The question is which of 16 crystals that contain copper has a mean nearest-neighbour distance of 2.044 Å, within 0.030 Å. The mean nearest-neighbour distance is calculated for one candidate at a time with PET-OMAD-S in UPET 0.3.1. Values of mean atomic mass are known in advance for all candidates and are shown below.

| candidate | structure | mean atomic mass (u) |
|---|---|---|
| CuAu5Sn6 | P-3m1 | 146.72 |
| Cu2ICl | P-4m2 | 72.36 |
| CdCuAgGeTe4 | I-4 | 108.36 |
| In7Cu2Ag2Au | P2 | 111.96 |
| ZrInCu2 | Heusler | 83.28 |
| AlCuPt | Imma | 95.20 |
| Li2CuPS4 | I-4 | 29.58 |
| Ba2Tl2CuO6 | I4/mmm | 76.63 |
| CuIr | P-1 | 127.88 |
| SrCuO2 | Cmcm | 45.79 |
| LiCu5 | P6/mmm | 54.11 |
| Zr4CuAg | C2/m | 89.39 |
| LiCuI2 | Pmn2_1 | 81.07 |
| Cu6PtIr3 | P-6m2 | 115.30 |
| Al2InCu3O6 | C2/m | 37.95 |
| Cu2IN | I-4m2 | 67.00 |

The choice was guided by a trend seen in earlier results for crystals that contain copper: a higher mean atomic mass mostly comes with a larger mean nearest-neighbour distance.

A first calculation for Cu2ICl yields 2.386 Å.

The value is too high. A candidate with a lower mean atomic mass, Al2InCu3O6 at 37.95 u, was calculated next and yields 1.883 Å.

The linear estimate based on the last two points gives a mean atomic mass of about 48.96 u. Among the candidates not yet calculated, SrCuO2 is closest at 45.79 u. It gives 2.026 Å.

This crystal is thus the one that was sought, found after three runs.